For Cu3Ag (Cu3Au type), the biaxial strain in the (001) plane is sought at which the maximum zone-centre phonon frequency without LO shift equals 238.38 cm⁻¹ to within 0.60 cm⁻¹. Each run uses EAM in LAMMPS 22 Jul 2025. The available settings are limited to -2, -1, 0, +1 and +2 %.

At 0 %, the first run yields 233.23 cm⁻¹. Being below the target, this result alone does not show which way to move. A run at -2 % gives 244.22 cm⁻¹.

A straight line through the last two runs reaches the target at about -0.9 %. The nearest available setting is -1 %, which gives 238.25 cm⁻¹. This meets the target of 238.38 cm⁻¹ within the tolerance, and no further runs are needed.